Locating a crystal with a chosen effective electron mass among crystals that contain tin

Our target is an effective electron mass of 0.41 mₑ, within 0.02 mₑ, among 11 crystals that contain tin. Candidates are calculated one at a time with PBEsol in Quantum ESPRESSO.

The minimum direct gap of each candidate is known from earlier calculations and is listed below.

```
candidate,structure,minimum direct gap (eV)
Rb2SnPbI6,P4/mmm,0.56
CaMoSnO6,P312,2.20
HfSnO4,P2_1/m,2.72
SrCaSn2O6,Fm-3m,1.44
Sn2Pb4Bi2O13,Imm2,1.35
ZnSn2O5,Cmcm,1.15
Li8SnO6,R-3,4.07
Li2ZnSnS4,I-42m,1.75
ZrTiSn2O6,Pmm2,1.55
Li8SnPbO8,Amm2,1.87
Ge2SnN4,R3m,1.02
```

Earlier results for crystals that contain tin show that those with a larger minimum direct gap mostly have a larger effective electron mass, and we use this to guide the choice among them. First in line is Li8SnO6. Its effective electron mass is 0.61 mₑ. The result exceeds the target, which points to a smaller minimum direct gap. We therefore take HfSnO4 (2.72 eV) and obtain 0.41 mₑ. The result falls within the tolerance, so this is the crystal the search was after.